Search over biaxial strain in the (0001) plane for the in-plane stress of Si3Ge3N8 (P-6)

At which biaxial strain in the (0001) plane does Si3Ge3N8 (P-6) reach an in-plane stress of -4.82 GPa, within 0.90 GPa? Runs with PBEsol in VASP 6.6.1 answer this. We can compute at -2, -1, +1 and +2 %, and at no setting in between.

At +1 % the result is 4.51 GPa.

Current result: too high. Because more stretching needs more tensile stress, -1 % is the setting to try next. The run gives -4.59 GPa.

This result is close enough to -4.82 GPa, and the search ends.